The task is to find, among 9 crystals that contain oxygen, a crystal whose band gap is 4.005 eV, allowing a deviation of 0.090 eV. We calculate the candidates one after another with G0W0@r2SCAN in VASP 6.6.1. The crystal structures used here had previously been relaxed with PBEsol.

The table below gives the mean atomic mass of each candidate, which is known in advance.

```
candidate	structure	mean atomic mass (u)
NaLi3O4	C2/m	13
ZrMo2O8	C2/m	37
Ba2TiSnO6	Fm-3m	54
Li3AlGa2O6	P-31m	24
Zr2HfTiO8	C222	45
LaAl2BiO6	P-3m1	50
Ca2Hf2S3O3	Fmm2	58
Ba2ZrTiO6	Fm-3m	51
LiO	P6_3/mmc	11
```

To choose among the candidates, we can draw on earlier results for crystals that contain oxygen. In these, crystals with a higher mean atomic mass mostly have a smaller band gap.

Our starting candidate is Ca2Hf2S3O3, whose band gap is found to be 3.208 eV.

The result falls short of the target. Following the rule of thumb, we move to a lower mean atomic mass and calculate Zr2HfTiO8, whose mean atomic mass is 45 u. The result is 4.940 eV.

If we draw a straight line through the last two results, we expect the target near a mean atomic mass of 52 u. The closest remaining crystal is Ba2ZrTiO6 (51 u), which yields 4.001 eV.

With this result we have found the crystal we were looking for, and no further candidates need to be examined.